The task is to find the share of As replaced by Al that gives TaNb2MoAs8 (Cm) a lattice parameter b of 3.3265 Å within 0.0020 Å. Each run is a PET-OMAD-S calculation in UPET. Only 0, 4.17, 6.25 and 12.5 % are available as settings for the runs.

The first run is at 0 % and gives 3.3430 Å. The opening run was at the limit of the settings and gave too high a value. All other settings are therefore on the same side, and 6.25 % came next. It returned 3.3189 Å. A straight line through the last two runs reaches the target at about 4.3 %. The nearest available setting is 4.17 %, which gives 3.3272 Å. With this result inside the tolerance, the search is complete after three runs.

All runs mentioned so far are collected below in the order they were run.

| share replaced (%) | b (Å) |
|---|---|
| 0 | 3.3430 |
| 6.25 | 3.3189 |
| 4.17 | 3.3272 |